### Setting the density of Ta5NbC6 (P-6) by varying the pressure

Which pressure gives Ta5NbC6 (P-6) a density of 12.24 g/cm³, within 0.01 g/cm³? We address this with PBE calculations in Quantum ESPRESSO. Calculations are available only at 0, 1.5, 3 and 6 GPa.

We start at 0 GPa. This gives 12.09 g/cm³. The current result is too low. It is known that pressure raises the density. This points to 1.5 GPa, which yields 12.17 g/cm³.

A linear estimate from the last two runs points to about 2.8 GPa. We run the closest available setting, 3 GPa. This yields 12.24 g/cm³. The search is complete after three runs, as this result lies within the tolerance.